# The ionisation energy of films with (100) faces: looking for a match

Among 13 films with (100) faces, we are looking for one whose ionisation energy is 6.2 eV, to within 0.1 eV. Each candidate is calculated in turn with r2SCAN in VASP. Earlier calculations give us a starting point: the band gap of each candidate, shown in the table below.

| candidate | crystal structure | film | band gap (eV) |
|---|---|---|---|
| Pb4Te3S(100) | C2/m | 7.3 Å | 0.4 |
| Sr2MgWO6(100) | I4/m | 11.0 Å | 2.2 |
| SrBiClO2(100) | Cmcm | 8.5 Å | 2.0 |
| TiO2(100) | rutile | 4.6 Å | 3.6 |
| Ba2SnPbO6(100) | I4/m | 11.8 Å | 0.6 |
| ZnSiN2(100) | Pna2_1 | 10.5 Å | 2.4 |
| Sr2GaSbO6(100) | I4/m | 8.3 Å | 1.7 |
| Al2Ga3Sb5(100) | Imm2 | 6.5 Å | 0.3 |
| Al2GaInN4(100) | I-4 | 9.0 Å | 0.7 |
| SiGe2(100) | Imma | 5.9 Å, H-capped | 1.7 |
| ZrHfS4(100) | I-4m2 | 7.6 Å | 1.1 |
| TiWO5(100) | Pmn2_1 | 5.7 Å | 2.0 |
| AlGa2SbAs2(100) | I-4m2 | 6.2 Å | 0.2 |

We can use what earlier results tell us about films with (100) faces. In these, the ones with a larger band gap mostly also have a higher ionisation energy, and this steers the search. The search opens with TiO2(100), whose calculated ionisation energy is 8.3 eV. That is too high, so next we take a crystal with a smaller band gap: Sr2GaSbO6(100), whose band gap is 1.7 eV. It gives 6.2 eV. That makes this crystal the one we wanted, and the search is done.